This workflow searches 13 crystals of three elements for a refractive index of 1.8, accepting results within 0.1. Each candidate is calculated in turn with PBEsol in VASP 6.6.1.

Earlier calculations give the following values of minimum direct gap for the candidates.

| candidate | structure | minimum direct gap (eV) |
|---|---|---|
| Hf3SnO8 | P-43m | 4.0 |
| K2SiF6 | Fm-3m | 7.5 |
| ZnBeS2 | Pmc2_1 | 3.2 |
| HfTiO4 | P2_12_12 | 2.7 |
| Ba2Nb2O7 | C2/m | 4.4 |
| Al2Si2O7 | Fd-3m | 4.2 |
| Mg4Te3Se | P-4m2 | 2.1 |
| CsReO4 | I4_1/amd | 4.2 |
| Rb2PtF6 | P-3m1 | 2.6 |
| SrBi2O6 | P-31m | 1.5 |
| CaBe2N2 | P-3m1 | 2.8 |
| Sr2MgS3 | P-3m1 | 3.0 |
| ZnBe3Te4 | R3m | 2.4 |

Earlier results for crystals of three elements show that those with a larger minimum direct gap mostly have a lower refractive index, and this guides the choice of the next candidate.

1. The search starts with CaBe2N2. Its refractive index comes out at 2.4.
2. As the value exceeds the target, a crystal with a larger minimum direct gap is chosen next. This is Ba2Nb2O7, at 4.4 eV, and the result is 1.8.

This crystal meets the target of 1.8, which concludes the search after two runs.